We screen 11 crystals with the Heusler structure for a lattice parameter a of 6.973 Å, within 0.070 Å, calculating one candidate after another with PBE in VASP.

The table lists the known mean atomic mass of every candidate.

| candidate | mean atomic mass (u) |
|---|---|
| LuMnRh2 | 109 |
| TiCo2Sn | 71 |
| LaInAg2 | 117 |
| GaFe2Co | 60 |
| InCdSn2 | 116 |
| MgInPd2 | 88 |
| Li2AgAu | 80 |
| LiZn2Ru | 60 |
| ScInSn2 | 99 |
| MnAlFe2 | 48 |
| MnAlAu2 | 119 |

In crystals with the Heusler structure, earlier results link a higher mean atomic mass mostly to a larger lattice parameter a. This trend guides which candidate comes next.

First, MgInPd2 is calculated: 6.492 Å.

The value is below the target. A candidate with a higher mean atomic mass, InCdSn2 at 116 u, gives 7.547 Å.

A straight line through the last two results puts the target at a mean atomic mass of about 101 u. Of those left, ScInSn2 comes nearest (99 u) and gives 7.452 Å.

After three runs, the search ends without a match. The results so far and the rule guiding the search place the wanted mean atomic mass between 88 u and 99 u, and no untried candidate falls in that range. The closest result was that of ScInSn2, at 7.452 Å.